At which biaxial strain in the (110) plane does the minimum direct gap of Sr2GaSbO6 (Fm-3m) reach 0.65 eV, within 0.02 eV? We answer this with calculations using PBEsol in VASP. The available settings are -1, 0, +1 and +2 %. Values between them cannot be run.

Starting at 0 %, the calculation gives 1.02 eV.

Too high. A single run does not say which way to change the setting, so the next run is at +1 %. It gives 0.85 eV.

The linear estimate from the last two runs is about +2.2 %. At +2 %, the nearest available setting, the result is 0.66 eV.

The value is close enough to the target of 0.65 eV, so no further run is needed.